The question is which of 9 crystals of space group I-42m has a band gap of 1.078 eV, within 0.080 eV. It is answered by calculating the band gap of the candidates one by one, with PBE in GPAW. Before these calculations, the crystal structures had been relaxed with PBEsol.

Before the search is started, the mean atomic mass is known for every candidate, as shown below.

```
candidate   mean atomic mass (u)
SrZr2PbO6                  57.33
HfTa3Se8                  112.76
FeCu2GeS4                  47.98
In4SbAs3                  100.73
ScHf2AgO6                  60.58
KLaTi2O6                   36.97
Au2HgSnSe4                128.64
TiAg4Se4                   88.36
AlGa3P4                    45.01
```

Among crystals of space group I-42m, a higher mean atomic mass has mostly been found together with a smaller band gap in earlier results. The search is guided by this rule.

The first candidate is ScHf2AgO6, for which a band gap of 2.012 eV is obtained.

The result lies above the target. For this reason TiAg4Se4 is taken next, as its mean atomic mass is higher (88.36 u). A value of 1.066 eV is obtained.

With this crystal the target is reached, so no further candidates need to be calculated.